# Finding a crystal with the right maximum atomic spin moment among crystals that contain zinc

Here we search 9 crystals that contain zinc for one with a maximum atomic spin moment of 3.21 μB, with a tolerance of 0.20 μB. Each step is a PBE+U calculation in VASP for a single candidate.

From earlier calculations, we already know the volume per atom of each candidate. They are listed here.

| candidate | structure | volume per atom (Å³) |
|---|---|---|
| Zn4FeO5 | P1 | 12.60 |
| Mn3ZnAg2O8 | R-3m | 11.85 |
| Nb2V2Zn2O9 | P-3c1 | 11.84 |
| GdZn4Al4Fe4 | I4/mmm | 14.77 |
| Nb2VZnO8 | P2 | 11.37 |
| Eu2Zn15Ge2 | R-3m | 17.36 |
| ZnFeAgF6 | P321 | 13.60 |
| NaZnCoF6 | P4_2nm | 12.55 |
| Zn4InFeO7 | P6_3/mmc | 12.46 |

A useful pattern from earlier results: among crystals that contain zinc, a larger volume per atom mostly comes with a larger maximum atomic spin moment. We will use this as a guide. To begin, we take Nb2VZnO8, which gives 1.00 μB. Since the value falls short, we look for a larger volume per atom. ZnFeAgF6 has 13.60 Å³, and its result is 4.42 μB. A linear estimate from the last two results suggests a volume per atom of about 12.81 Å³. Among the crystals still left, Zn4FeO5 is nearest, at 12.60 Å³. Its result is 3.72 μB. If the volume per atom and the result were linked by a straight line, the target would sit at about 11.87 Å³. We choose Mn3ZnAg2O8, whose volume per atom of 11.85 Å³ is closest, and get 3.41 μB. This is within the tolerance of the target, so this crystal is the one we were looking for.